### Strain along [0001] under uniaxial stress and the volume per atom of TiNbAlC (P-3m1)

At which strain along [0001] under uniaxial stress does TiNbAlC (P-3m1) reach a volume per atom of 14.338 Å³, to within 0.020 Å³? This is settled by PBE calculations run in VASP 6.6.1. Only 0, +1.2, +2.4 and +3.6 % are available as settings for the runs.

A first run is made at +2.4 % and gives 14.548 Å³. With the value too high and the fact that stretching a crystal usually gives it more volume, +1.2 % is the next setting to run. It yields 14.442 Å³.

Drawing a straight line through the two latest results puts the target at about 0.0 %, so 0 % is used as the nearest available setting. Result: 14.342 Å³. Close enough to 14.338 Å³. Done after three runs.